Finding a wanted lattice parameter a among crystals with the rock-salt structure

Among 10 crystals with the rock-salt structure, I searched for one with a lattice parameter a of 5.682 Å, within 0.080 Å. The calculations used MS2 in GPAW, one candidate per run. This table lists the known mean atomic mass of every candidate.

```
candidate,mean atomic mass (u)
SnAs,96.82
YSb,105.33
RbBr,82.69
AlN,20.49
GaN,41.87
YP,59.94
InN,64.41
NbN,53.46
ZrC,51.62
BN,12.41
```

Among crystals with the rock-salt structure, a higher mean atomic mass mostly goes with a larger lattice parameter a. That is what earlier results show. It guided my choice here.

The first candidate is BN. Its lattice parameter a comes out as 3.479 Å. The result is below the target. I moved to a crystal with a higher mean atomic mass, RbBr with 82.69 u. It comes out at 6.934 Å. A straight line through the last two points suggests a mean atomic mass of about 57.22 u. So I took YP, at 59.94 u, the closest remaining match. That gives 5.669 Å. That settles it, after three runs in total.